### Control of the strain normal to the plane of Mn3NiN (P-4m2) by the biaxial strain in the (001) plane

Calculations with PBEsol in VASP 6.6.1 are used to find the biaxial strain in the (001) plane that brings the strain normal to the plane of Mn3NiN (P-4m2) to 1.434 %, within 0.100 %. Calculations are available only at the following settings: -2.4, -1.2, +1.2 and +2.4 %.

Starting at -1.2 %, the value comes out as 0.657 %.

Because a crystal that is stretched in a plane usually gets thinner across it and the value so far is too low, -2.4 % is the setting to try next. It gives 1.400 %.

With this value inside the tolerance, the search is complete after two runs.